## Finding the biaxial strain in the (001) plane at which Ru3PbO8 (Cmmm) reaches a target mean nearest-neighbour distance

We want the biaxial strain in the (001) plane at which Ru3PbO8 (Cmmm) has a mean nearest-neighbour distance of 1.9474 Å. A tolerance of 0.0006 Å is allowed. The runs use GFN1-xTB in tblite. The setting is limited to a fixed set. It can take -1.5, -1, -0.5 and 0 %, and nothing in between.

The first run is at 0 %. It gives 1.9513 Å.

The value so far is too high. Since stretching a crystal usually moves its atoms apart, the next setting is -0.5 %. It gives 1.9477 Å.

That is close enough to 1.9474 Å. We stop here.